### Selection of a crystal by band gap from crystals of space group P4/mmm that contain oxygen

To find which of 17 crystals of space group P4/mmm that contain oxygen reaches a band gap of 1.462 eV to within 0.100 eV, candidates were calculated in turn using r2SCAN+D3(BJ) as implemented in the unnamed plane-wave code. The following table lists the candidates with their previously known mean atomic masses.

```
candidate  mean atomic mass (u)
Ca2TaInO6                  47.2
Ca2TaTlO6                  56.1
Ca2LuTaO6                  53.2
Ca2ScTaO6                  40.2
LiLaTi2O6                  33.8
LaHf2CuO6                  65.5
LaTi2AuO6                  52.8
ScAuO2                     68.5
BaCaZr2O6                  45.6
AlAuO2                     64.0
BaSrTi2O6                  41.7
ScAgO2                     46.2
InAuO2                     85.9
SrZrSO2                    48.6
BaSnTeO2                   83.1
GaAuO2                     74.7
AlAgO2                     41.7
```

For crystals of space group P4/mmm that contain oxygen, earlier calculations indicate that the band gap is mostly smaller where the mean atomic mass is higher. The search made use of this.

For SrZrSO2, the first crystal calculated, the band gap is 2.401 eV. As the value is above the target, Ca2TaTlO6 is chosen next for its higher mean atomic mass of 56.1 u, and it gives 0.223 eV. Drawing a straight line through the last two points suggests a mean atomic mass of roughly 51.8 u, and LaTi2AuO6, at 52.8 u, is the closest candidate left. Its value is 1.469 eV. This crystal is therefore the one that was sought, and the search ended there.